Problem: find the volume per atom for which the pressure of HgS (zinc blende) equals 1.0 GPa within a tolerance of 0.3 GPa. Calculations use RPBE in the unnamed code. Consider only 25.047, 26.926, 27.487 and 28.048 Å³, since runs at any other setting are not possible here.

At 25.047 Å³, the calculation yields 6.5 GPa. The value so far is too high. Since a smaller volume means a higher pressure, the next setting is 27.487 Å³. It gives 0.9 GPa. Since this agrees with the target 1.0 GPa within the tolerance, the search stops here.